Search over biaxial strain in the (001) plane for a specified volume per atom of GeC7 (P-43m)

This memo sets out a search for the biaxial strain in the (001) plane giving GeC7 (P-43m) a volume per atom of 7.080 Å³ within 0.010 Å³, using PBEsol calculations in the unnamed code. For this study, calculations are possible at -1, -0.5, 0, +0.5 and +1 % and at no other setting.

Starting at +1 %, the value obtained is 7.186 Å³. Because stretching a crystal usually gives it more volume, a value that is too high points towards +0.5 %. That setting is run next and yields 7.131 Å³. The last two runs, joined by a straight line, point to about +0.04 %. The run at 0 %, the nearest available, gives 7.075 Å³. The value falls within tolerance, which concludes the search after three runs.